# Share of Cu replaced by Ag and the density of CuI (zinc blende)

The task is to locate the share of Cu replaced by Ag for which the density of CuI (zinc blende) equals 5.91 g/cm³, with a tolerance of 0.01 g/cm³. All runs use PET-OMAD-S in UPET. Because the runs were restricted to 0, 25, 50, 75 and 100 %, intermediate settings are not considered here.

A first calculation is made at 25 % and gives 5.95 g/cm³.

Too high a value after one run leaves the direction open, so 75 % is tried next and gives 5.85 g/cm³.

A straight line through the last two runs reaches the target at about 45 %. The nearest available setting is 50 %, which gives 5.91 g/cm³.

Since the target of 5.91 g/cm³ is met within the tolerance, the search stops here.